The question now is which of 14 crystals of space group R32 has a band gap of 1.3 eV, to within 0.2 eV. I calculate the band gap with r2SCAN in VASP 6.6.1, one candidate at a time. Before these calculations, the structures had been relaxed with another method, namely PBE. What I have to start with is the mean atomic mass of each candidate, listed below.

```
candidate    mean atomic mass (u)
Sr2Au3Sb3O8                  78.7
ScInO3                       41.6
YAlO3                        32.8
RbLiNb2O6                    37.4
LaAl2SbO6                    41.1
KLiNb2O6                     32.8
Ti2SnPbO6                    51.8
MgZrAl2O6                    26.5
SrSc2NbO6                    36.6
ScGaO3                       32.5
LaFe2SbO6                    46.8
LaYAl2O6                     37.8
HfTi2PbO6                    57.7
LaSn2PbO6                    68.0
```

I rely on a pattern seen earlier for crystals of space group R32: those with a higher mean atomic mass mostly show a smaller band gap. The first candidate is YAlO3. It gives 4.8 eV. That is too high, so I turn to a crystal with a higher mean atomic mass: HfTi2PbO6, at 57.7 u. It gives 0.0 eV. From a linear estimate based on the last two results, the target should lie near a mean atomic mass of 51.0 u. The closest remaining candidate is Ti2SnPbO6 (51.8 u). It gives 1.3 eV. That meets the target 1.3 eV within the tolerance, so the search ends with this crystal.